It is asked at which biaxial strain in the (0001) plane the mean nearest-neighbour distance of InTe (R3m) reaches 2.831 Å, within 0.001 Å. The question is answered by calculations with PBE+D3(BJ) in GPAW 26.7.0. The settings open to calculation are restricted to -1.2, 0, +1.2 and +2.4 %.

The search is begun at 0 %, where 2.815 Å is obtained.

Because the current result is too low and stretching a crystal usually moves its atoms apart, the search proceeds to +2.4 %. The value found there is 2.831 Å.

This value lies within the tolerance of the target, so the search is concluded after two runs.